The pressure at which the mean nearest-neighbour distance of HfTi3Si4 (Pmmm) reaches 2.654 Å, within 0.001 Å, is sought by calculations with PBEsol in GPAW. No settings other than 0, 2.5, 5 and 7.5 GPa can be used for runs.

The search is started at 2.5 GPa, where 2.645 Å is obtained.

The value obtained so far is too low. Since pressure usually brings the atoms closer together, 0 GPa was run next, and 2.654 Å was obtained.

With this, 2.654 Å is reached within the tolerance, and no further setting is tried.